We have 16 films that contain oxygen and want one with a band gap of 4.6 eV, give or take 0.1 eV. The band gap is obtained from PBEsol calculations in VASP, for one candidate after another.

The following table collects the mean nearest-neighbour distance of the candidates, as found in earlier calculations.

```
candidate            crystal structure                    film  mean nearest-neighbour distance (Å)
ScTaO4(001)                       P2_1                  10.3 Å                                 1.99
Ba2MgSO6(110)                    Fm-3m                   8.2 Å                                 1.94
Li2GeO3(100)                    Cmc2_1                   4.8 Å                                 1.79
MgAs2O6(100)                  P4_2/mnm                   4.5 Å                                 1.78
BSbO4(100)                         I-4                   9.6 Å                                 1.53
HfSiO(100)                      P4/nmm                   8.2 Å                                 2.22
TiWO4(100)                      Pmn2_1                   7.1 Å                                 1.88
ZrGeO4(010)                     P2_1/c                   9.3 Å                                 1.87
TiO2(100)                     P4_2/mnm                   6.9 Å                                 1.87
SrCuO2(001)                       Cmcm                   3.9 Å                                 1.98
HfGeO4(010)                       Cmmm                  13.3 Å                                 1.92
Ba6Y3Nb3Te4O14(110)                  –  9 Å, Te at the surface                                 2.29
CaTiO3(100)                       Pnma                  10.9 Å                                 1.95
LuPO4(110)                    I4_1/amd                   7.2 Å                                 1.66
MgZnCdO3(100)                   P2_1/m                   5.5 Å                                 2.01
Y2O3(001)                      P-42_1c                   5.9 Å                                 2.06
```

We choose with a rule drawn from earlier results for films that contain oxygen: a larger mean nearest-neighbour distance mostly means a smaller band gap.

1. We calculate Li2GeO3(100) first and obtain 3.7 eV.
2. Since this falls short, we choose a candidate with a smaller mean nearest-neighbour distance, namely LuPO4(110) (1.66 Å). Its result is 4.6 eV.

That matches 4.6 eV within the tolerance, so this crystal is the one sought, found after two runs.